The task was to find, among 11 crystals of 5 elements, one whose band gap was 3.7 eV within 0.1 eV. Candidates were calculated one at a time with PBEsol in VASP. Earlier calculations had given the formation energy for every candidate, as listed below.

```json
[
  {"candidate": "Zn2Cd2TeSe2S (P3)", "formation energy (eV/atom)": -0.548},
  {"candidate": "CdCu2PbTeS3 (Cm)", "formation energy (eV/atom)": -0.258},
  {"candidate": "ZnCd3Te2SeS (Cm)", "formation energy (eV/atom)": -0.468},
  {"candidate": "Mg2ZnSi2GeP6 (Cm)", "formation energy (eV/atom)": -0.169},
  {"candidate": "Zr3Hf3S2N6O (Cm)", "formation energy (eV/atom)": -1.887},
  {"candidate": "ZnAg2GeSe2S2 (Fmm2)", "formation energy (eV/atom)": -0.308},
  {"candidate": "LuScTaNbO8 (P2)", "formation energy (eV/atom)": -3.248},
  {"candidate": "NaHfTiBiO6 (F-43m)", "formation energy (eV/atom)": -2.527},
  {"candidate": "Al2Ga3InAs2N4 (P1)", "formation energy (eV/atom)": -0.498},
  {"candidate": "KSrSiO3F (P-6m2)", "formation energy (eV/atom)": -2.684},
  {"candidate": "Sc2NbPb4BiO12 (Pmm2)", "formation energy (eV/atom)": -2.023}
]
```

The choice was guided by earlier results for crystals of 5 elements: a higher formation energy mostly went with a smaller band gap.

We started with KSrSiO3F, which gave 2.9 eV. Too low: the next choice was LuScTaNbO8, whose formation energy was lower at -3.248 eV/atom. The result was 3.7 eV. That matched the target of 3.7 eV, so the search stopped after two runs.